I want the band gap of MgO (rock salt) to come to 5.895 eV, within 0.020 eV, and I search for the pressure that achieves this with r2SCAN calculations in VASP. Runs are available at 0, 1.5, 3 and 6 GPa and at no other setting.

My first run, at 0 GPa, gives 5.729 eV. Too low on the first run, at a setting that cannot be pushed further: so the remaining candidates all lie on one side. The next run uses 3 GPa and gives 5.901 eV. Close enough: the search finishes here, after two runs in total.